This search looks for the strain along [111] under uniaxial stress that gives Si (diamond) a minimum direct gap of 2.46 eV, within 0.02 eV. Each run is a calculation with PBE in FLEUR MaX-R8.1. Before these calculations, the structures had already been relaxed with r2SCAN. The calculations could be run only at -3, -2, -1 and 0 %.

The search begins at 0 %, which gives 2.56 eV.
Starting at one end of the range gave a value above the target. The search can now only go in one direction. It continues with -2 %. The result there is 2.33 eV.
A straight line through the last two runs reaches the target at about -0.9 %. The nearest available setting is -1 %, which gives 2.45 eV.
This meets the target closely enough, and the search ends.

All of the calculations described so far appear below. They are listed in the order they were run.

| strain (%) | minimum direct gap (eV) |
|---|---|
| 0 | 2.56 |
| -2 | 2.33 |
| -1 | 2.45 |